Searching crystals that contain molybdenum for a wanted transverse speed of sound

Here we ask which of 12 crystals that contain molybdenum comes within 0.070 km/s of a transverse speed of sound of 3.603 km/s. Calculations with MACE-MPA-0 in MACE are run for one candidate after another.

From earlier calculations, we already know the volume per atom of each candidate. The table below lists these values.

| candidate | structure | volume per atom (Å³) |
|---|---|---|
| WMo2N3 | C2/m | 9.93 |
| Ta2VMoC2 | P3m1 | 12.83 |
| ReW6Mo | Pmmm | 16.10 |
| V2Mo | cubic Laves | 14.20 |
| ZrMoN2 | P-3m1 | 11.40 |
| FeMoB2 | Pmc2_1 | 9.28 |
| TaMo2 | I4/mmm | 16.37 |
| Al2CoMo | P4/mmm | 13.29 |
| CuAgIrMo | P3m1 | 15.18 |
| TiMo2 | CdI2 type | 15.84 |
| FeMoAsP | P3m1 | 13.93 |
| Ta2MoN3 | P-6 | 10.95 |

Earlier results for crystals that contain molybdenum show that those with a larger volume per atom mostly have a lower transverse speed of sound. We use this to guide the choice among the candidates.

We begin with ReW6Mo, which gives 2.251 km/s. The result is below the target. We therefore move to a smaller volume per atom and try ZrMoN2 (11.40 Å³), which gives 3.748 km/s. The value lies above the target, so we turn to Ta2VMoC2, whose volume per atom of 12.83 Å³ is larger. It comes out at 3.196 km/s. At this point the search has run out of candidates. Based on what we have computed and on the rule we followed, a crystal with a volume per atom between 11.40 Å³ and 12.83 Å³ is what we need, yet no untried candidate has one. Of everything computed in three runs, ZrMoN2 came closest with 3.748 km/s.